### The thickness of a film with (001) faces at which TiCu4S4 (I-42m) reaches the minimum direct gap I was after

At which thickness of a film with (001) faces does the minimum direct gap of TiCu4S4 (I-42m) come to 1.422 eV, within 0.009 eV? I tried to answer this with PBEsol calculations in Quantum ESPRESSO. Only the following settings could be computed: 5.2, 10.5, 15.7 and 20.9 Å.

The first calculation, at 20.9 Å, comes out at 1.446 eV. At the edge of the available range, the first setting gives a value above the target. The search is thus restricted to one side. Setting 15.7 Å is tried next and yields 1.423 eV. That is close enough to the target of 1.422 eV, so the search ends after two runs.